## Al2PN (P3m1): locating the pressure that yields a chosen change in volume per atom

Using PBE in GPAW, runs on Al2PN (P3m1) are made at several values of pressure until the change in volume per atom comes to -4.06 %, within 0.40 %. Only the settings 5, 10, 15 and 20 GPa were available for the calculations.

At 15 GPa, the result was -10.31 %. As the value is too low and the direction is not yet known, a second point was calculated at 20 GPa. The result was -12.82 %.

A straight line through the last two runs reaches the target at about 2.5 GPa. The nearest available setting, 5 GPa, gave -4.06 %. This result falls within the accepted tolerance around the target of -4.06 %. No further setting was tested.